We sought, among 14 crystals of space group P3m1, a crystal with a minimum direct gap of 4.142 eV, within 0.090 eV. The minimum direct gap was calculated for one candidate at a time with LAK in VASP. Each candidate's formation energy is already known from earlier calculations, and the values are tabulated as follows.

| candidate | formation energy (eV/atom) |
|---|---|
| SiGe7 | 0.03 |
| Al2InN3 | -0.99 |
| AlInSbP | -0.38 |
| AlGaInAs3 | -0.48 |
| Y3Al2BN6 | -1.04 |
| BaTiO3 | -2.87 |
| GaIn3N4 | -0.26 |
| AlGaPN | -0.59 |
| LaYSc2O6 | -3.70 |
| BaTiSe3 | -1.29 |
| MgZnSeS | -1.23 |
| InB2PN2 | -0.13 |
| GaIn2AsP2 | -0.44 |
| MgZnSe2 | -1.15 |

For crystals of space group P3m1, earlier calculations indicate that the minimum direct gap is mostly smaller where the formation energy is higher. This relation informed the order in which candidates were examined.

1. Starting with AlGaPN, the calculated minimum direct gap is 0.221 eV.
2. The result is under the target, so we moved to LaYSc2O6, a crystal with a lower formation energy (-3.70 eV/atom). Its value is 4.153 eV.

The search thus ends with this crystal, whose value agrees with the target of 4.142 eV within the tolerance.